The aim is to find the pressure at which LaMgScO4 (I4mm) has a mean nearest-neighbour distance of 1.9772 Å, to within 0.0006 Å. The runs use MACE-MPA-0+D3(BJ) in MACE 0.3.16. Keep in mind that runs are restricted to 0, 2, 4 and 8 GPa.

We start at 2 GPa and get 1.9737 Å. So far the result is too low. We know that pressure usually brings the atoms closer together. That points to 0 GPa, which gives 1.9772 Å. That is within the tolerance, so the search stops here.